### Which of the crystals that contain aluminium has the wanted formation energy

Which of these 15 crystals that contain aluminium has a formation energy of -1.25 eV/atom, within 0.05 eV/atom? To find out, we calculate the formation energy candidate by candidate, with PET-OMat-S in UPET 0.3.1. For reference, we list the mean nearest-neighbour distance of each candidate. These values come from earlier calculations.

```
candidate              mean nearest-neighbour distance (Å)
YAl2N3 (C2/c)                                       2.0460
Al2In4Sb3N3 (Cm)                                    2.2786
AlInAsP3 (P3m1)                                     2.4103
Al7Cu (Fm-3m)                                       2.8084
Al3Co2 (R-3m)                                       2.4684
Sc2AlBN4 (Pm)                                       1.8100
HfAlPd (half-Heusler)                               2.6838
TiNbAl4 (Amm2)                                      2.7296
Al4CoCu (P4/mmm)                                    2.4531
AlGaIn2P4 (P3m1)                                    2.4495
Al4Ni3Cu2Ru (P3m1)                                  2.4150
Mg2AlTl (F-43m)                                     3.0913
Cr3AlCd2S8 (R-3m)                                   2.4418
Al2Ga3Sb3As2 (Cm)                                   2.5581
Ti3AlC2 (P6_3/mmc)                                  2.2361
```

In earlier results for crystals that contain aluminium, crystals whose mean nearest-neighbour distance is larger mostly have a formation energy that is higher. This gives us a reasonable order in which to try the candidates.

Our starting candidate is TiNbAl4. Its formation energy turns out to be -0.35 eV/atom. That lies above the target, so we look for a smaller mean nearest-neighbour distance. The choice is YAl2N3, whose mean nearest-neighbour distance is 2.0460 Å, and the result is -1.21 eV/atom. Since this falls within the tolerance, this crystal is the answer, found after two runs.